In this example, the biaxial strain in the (110) plane is sought at which the volume per atom of NaPb3 (P4/mmm) reaches 28.99 Å³, within 0.02 Å³. The question is answered by calculations with r2SCAN in GPAW. Runs are restricted to a fixed set of settings, namely -2.25, -1.5, -0.75 and 0 %.

First, the calculation is run at 0 %, giving 29.09 Å³. A value that is too high has been obtained. As stretching a crystal usually gives it more volume, the next run is made at -1.5 %. This run yields 28.89 Å³. A straight line through the last two runs reaches the target at about -0.75 %. The nearest setting available is -0.75 %, where 28.99 Å³ is obtained. The required accuracy has been reached, and the search is finished with three runs.